## Screening crystals that contain strontium by mean nearest-neighbour distance

Calculations with PET-MAD-S 1.6, run in UPET, are used here to find which of 13 crystals that contain strontium has a mean nearest-neighbour distance of 2.5139 Å, within a tolerance of 0.0300 Å, testing one candidate at a time.

The mean atomic mass needs no new calculation, since it is known for every candidate. Here it is.

```
candidate           mean atomic mass (u)
Sr2HfSe4 (I4/mmm)                   95.7
SrZrPI (R3m)                        84.2
SrCaWMoO8 (I-4)                     44.6
NaSrP (P-62m)                       47.2
Sr2MoO4 (I4/mmm)                    47.9
Sr2SO (R-3m)                        55.8
SrTi2PbO6 (P4/mmm)                  48.7
SrAlSiH (P3m1)                      35.9
SrPbF4 (R-3m)                       61.8
Sr2CaTi2O7 (I4mm)                   35.3
BaSrF4 (P4/mmm)                     50.2
SrCu2Sb2 (P-3m1)                    91.6
Sr2ZrTiO6 (P4mm)                    41.0
```

Earlier results for crystals that contain strontium show that those with a higher mean atomic mass mostly have a larger mean nearest-neighbour distance as well. This trend guides the choice among the candidates.

Starting with Sr2ZrTiO6, we find a mean nearest-neighbour distance of 2.0828 Å. To bring the value up toward the target, we take SrPbF4, with a higher mean atomic mass of 61.8 u. Its result is 2.5215 Å. The value now falls within the accepted range around the target, so this is the crystal the search was after.